Target: an isotopically pure lattice thermal conductivity at 300 K of 25 W/(m K), within 4 W/(m K), among 12 crystals of space group I-4m2. Candidates are run one by one with PBEsol in Quantum ESPRESSO 7.5.

For each candidate, the transverse speed of sound from earlier calculations is as follows.

| candidate | transverse speed of sound (km/s) |
|---|---|
| ScAl2N3 | 4.56 |
| Al2BAsP2 | 4.15 |
| Al2GaN3 | 5.17 |
| Ga2InN3 | 3.55 |
| TiSi2C3 | 4.86 |
| NbGaO4 | 3.05 |
| Al2GaAsP2 | 3.65 |
| Al2InN3 | 4.24 |
| B3AsN2 | 6.95 |
| Al2InAsP2 | 3.23 |
| Al3AsP2 | 3.92 |
| AlIn2N3 | 3.35 |

Earlier results show a pattern for crystals of space group I-4m2. Those with a higher transverse speed of sound mostly also have a higher isotopically pure lattice thermal conductivity at 300 K, which guides the next pick.

First: Al3AsP2, with an isotopically pure lattice thermal conductivity at 300 K of 43 W/(m K). The result exceeds the target, so the search moves to a lower transverse speed of sound: AlIn2N3 (3.35 km/s) yields 71 W/(m K). For AlIn2N3, the result moved away from the target. Transverse speed of sound does not tell the whole story, so the search continues. Since the value is too high, a lower transverse speed of sound is looked for. NbGaO4 (3.05 km/s) is chosen and gives 7 W/(m K). On a straight line through the last two points, the target lies near a transverse speed of sound of 3.13 km/s. Al2InAsP2 (3.23 km/s) is nearest and yields 26 W/(m K). With this result the search is complete: this crystal meets 25 W/(m K).